Locating a crystal of a given formation energy among crystals of four elements

Which of 9 crystals of four elements reaches a formation energy of -0.44 eV/atom within 0.05 eV/atom? We answer this by calculating each candidate in turn with PBE in GPAW 26.7.0.

We start from the mean atomic mass, which the table gives for each candidate.

```
candidate          mean atomic mass (u)
ZrHfTi2O8 (I-4)                      41
ScGeSbSe4 (I-4m2)                    79
TiTaAlRu (P4mm)                      89
CoPtSiGe (Pmn2_1)                    89
YHfCoNi (Pmc2_1)                     96
YScInN3 (Cmmm)                       48
Ga2InSb2As (P3m1)                    95
AlAuAsCl (R3m)                       84
SiGe2PbO8 (P3)                       42
```

The search draws on earlier results for crystals of four elements, in which the formation energy is mostly higher where the mean atomic mass is higher.

Ga2InSb2As comes first and gives -0.16 eV/atom.

Too high. The next candidate, TiTaAlRu, has a lower mean atomic mass (89 u) and yields -0.32 eV/atom.

A linear estimate from the last two results suggests a mean atomic mass of about 84 u. Among those left, AlAuAsCl is closest with 84 u. Its result is -0.42 eV/atom.

That matches the target of -0.44 eV/atom, and the search stops after three runs.